The target is a minimum optical phonon frequency of 52 cm⁻¹, within 3 cm⁻¹. The candidates are 9 crystals of three elements. Each run uses PET-OMat-S in UPET on one candidate. Previous calculations provide the bulk modulus of all candidates. The table below lists them.

```
candidate	structure	bulk modulus (GPa)
Si7Ge3Sn4	Imm2	60
Cd4HgTe5	I-4	34
Al3WN4	P2/m	254
In3Sb2P	P3m1	41
RuWN2	P3m1	238
La2FeO4	I4/mmm	117
CoPd2Si6	P-3m1	134
Al9CuAg2	P4/mmm	78
LaCu2Si	R-3m	85
```

For crystals of three elements, earlier results link bulk modulus and minimum optical phonon frequency. A higher value of one mostly comes with a higher value of the other. The choice of candidates follows this.

1. The first run is for Al9CuAg2. It gives 23 cm⁻¹.
2. This result is too low. A crystal with a higher bulk modulus is therefore next. This is CoPd2Si6, with a bulk modulus of 134 GPa. It gives 52 cm⁻¹.

The target of 52 cm⁻¹ is reached within the tolerance. This crystal is the answer, found after two runs.